At what pressure does the mean nearest-neighbour distance of AlAgS2 (I-42d) reach 2.326 Å, to within 0.001 Å? We answer this with calculations using PBEsol in GPAW. Runs are available only at 0, 1, 2 and 3 GPa, and no intermediate settings may be used.

We begin at 2 GPa and obtain 2.309 Å.

At this stage the value is too low. It is known that pressure usually brings the atoms closer together, and so the setting 0 GPa should bring the value closer to the target. The run gives 2.327 Å. This falls within the tolerance, and with it the search ends after two runs in all.